**In search of the right biaxial strain in the (100) plane: the volume per atom of Zn3Se2S (Cmc2_1)**

The aim here is to find the biaxial strain in the (100) plane at which Zn3Se2S (Cmc2_1) attains a volume per atom of 20.84 Å³, to within 0.05 Å³. The answer comes from calculations with Stillinger-Weber, run in LAMMPS 22 Jul 2025. Calculations are available only at the following settings: -4.5, -3, -1.5 and 0 %.

An initial run is made at 0 %, and it gives 21.88 Å³.

It is well established that stretching a crystal usually gives it more volume. As the current result was too high, the setting -1.5 % was the sensible next choice, and it returned 21.52 Å³.

The two latest results, joined by a straight line, suggest about -4.3 %. At -4.5 %, the closest available value, the calculation gives 20.86 Å³.

That is close enough to the target of 20.84 Å³, so the search stops after three runs.